The aim is to find the strain along [010] under uniaxial stress at which the uniaxial stress of SiGe2SnO8 (Pmmm) reaches 3.901 GPa, within 0.700 GPa, using PBE calculations in VASP. Runs are possible only at the following settings: -2, -1, +1 and +2 %.

The search begins at −2 %, which gives −8.007 GPa. Our value at this stage is too low, and more stretching needs more tensile stress. The next setting is therefore +1 %, with a result of 3.583 GPa. Being within the tolerance, this result concludes the search.